Which of 11 crystals of space group C2/m that contain tellurium has a density of 5.206 g/cm³, within 0.100 g/cm³? The density is calculated with PET-MAD-S 1.6 in UPET, one candidate at a time. Already known for every candidate is its mean atomic mass, given here.

| candidate | mean atomic mass (u) |
|---|---|
| Pb8Te7Se | 164.4 |
| Pb6Te2SeS3 | 139.5 |
| Zn3Te2Se | 88.4 |
| Ge3SnTe4 | 105.9 |
| Sn6Te2SeS3 | 95.2 |
| Pb8Te4Se3S | 152.3 |
| Ge6Te2SeS3 | 72.2 |
| Cd5HgTe6 | 127.4 |
| K2BiSbTe4 | 114.9 |
| Pb12TeSeS10 | 125.6 |
| InCuTe2 | 108.4 |

For crystals of space group C2/m that contain tellurium, a higher mean atomic mass has mostly gone with a higher density in earlier results. The choice is guided by that.

First up: Pb8Te4Se3S, with a density of 7.912 g/cm³.

Since the result exceeds the target, Zn3Te2Se follows, with a lower mean atomic mass of 88.4 u, and yields 6.662 g/cm³.

With the value too high, Ge6Te2SeS3 is tried next for its lower mean atomic mass of 72.2 u. Result: 5.202 g/cm³.

With a result matching 5.206 g/cm³, this crystal is the one looked for. It took three runs.